The volume per atom of AlGa2N3 (P3m1) should reach 10.7 Å³, within 0.1 Å³. The pressure needed for this is found from PET-OMat-S calculations in UPET 0.3.1. Calculations are available only at the following settings: 0, 3, 6 and 12 GPa.

Starting at 3 GPa, the value comes out as 11.2 Å³. It is known that pressure lowers the volume per atom. As the value is too high, the search moves to 6 GPa and obtains 11.0 Å³. The last two runs, joined by a straight line, meet the target at about 10.5 GPa. The run at 12 GPa, the nearest available, gives 10.7 Å³. With this value inside the tolerance, the search is complete after three runs.